Finding a crystal with a set maximum zone-centre phonon frequency without LO shift among crystals that contain molybdenum

Goal: find, among 14 crystals that contain molybdenum, a crystal whose maximum zone-centre phonon frequency without LO shift is 445 cm⁻¹ give or take 20 cm⁻¹. Method: r2SCAN, code: VASP, one crystal per run. The following table collects the volume per atom of the candidates from earlier calculations.

\begin{tabular}{lrr}
\hline
candidate & structure & volume per atom (Å³) \\
\hline
PtMoSi & half-Heusler & 17.057 \\
MoP & I4\_1md & 14.458 \\
SrMoO3 & cubic perovskite & 12.582 \\
GaMoO4 & Cmmm & 10.480 \\
Mo2C & CdI2 type & 12.530 \\
V2RuMo & Heusler & 13.811 \\
MoO3 & ReO3 type & 13.596 \\
MoSi2 & I4/mmm & 13.379 \\
ZrMo2 & cubic Laves & 18.290 \\
HfMo & CsCl type & 18.071 \\
Nb3Mo & Fm-3m & 17.250 \\
Al2Mo & I4/mmm & 15.165 \\
MoSi2 & Cmcm & 13.572 \\
RuMo & WC type & 14.583 \\
\hline
\end{tabular}

To pick candidates we lean on earlier results for crystals that contain molybdenum: those with a larger volume per atom mostly have a lower maximum zone-centre phonon frequency without LO shift.

We begin with HfMo and obtain 179 cm⁻¹. Too low. The next candidate is RuMo, with a smaller volume per atom of 14.583 Å³, and it gives 145 cm⁻¹. With RuMo we went further from the target instead of closer. The volume per atom clearly does not decide everything, but we continue. Since we fell short, we look for a smaller volume per atom. Mo2C, at 12.530 Å³, gives 596 cm⁻¹. A linear estimate from the last two results points to a volume per atom of about 13.217 Å³. The closest remaining candidate is MoSi2 (I4/mmm), at 13.379 Å³. It gives 440 cm⁻¹. That is close enough to 445 cm⁻¹, and this crystal is the one we were after.